### Which of the crystals of space group I4/mmm has the density of states near the Fermi level we need

This search covers 12 crystals of space group I4/mmm and looks for a density of states near the Fermi level of 0.375 states/eV per atom within 0.020 states/eV per atom, using SCAN as implemented in VASP for one candidate after another. The crystal structures were relaxed beforehand with r2SCAN, not with the method used for these values.

Each candidate's mean atomic mass is known in advance and given below.

| candidate | mean atomic mass (u) |
|---|---|
| NbNi3 | 67.25 |
| LuPd2Si2 | 88.80 |
| LuOs2Si2 | 122.32 |
| W2MoSi6 | 70.24 |
| In3Te2S | 105.29 |
| Zr3Hf2N5 | 70.07 |
| LuNi2Si2 | 69.71 |
| Nb3Cu4 | 76.13 |
| LuPt2Si2 | 124.26 |
| HfH2 | 60.17 |
| Ti3Cu4 | 56.83 |
| LaGe2 | 94.72 |

Earlier results tell us that for crystals of space group I4/mmm, the density of states near the Fermi level is mostly higher when the mean atomic mass is higher. That guides the choice here. We start with Nb3Cu4, which gives 0.632 states/eV per atom. That is too high, so next we take a crystal with a lower mean atomic mass: HfH2, whose mean atomic mass is 60.17 u. It gives 0.165 states/eV per atom. Drawing a straight line through the last two points, we expect the target near a mean atomic mass of 67.35 u. So we take NbNi3 (67.25 u) and get 0.394 states/eV per atom. That is within the tolerance, so this is the crystal we were looking for.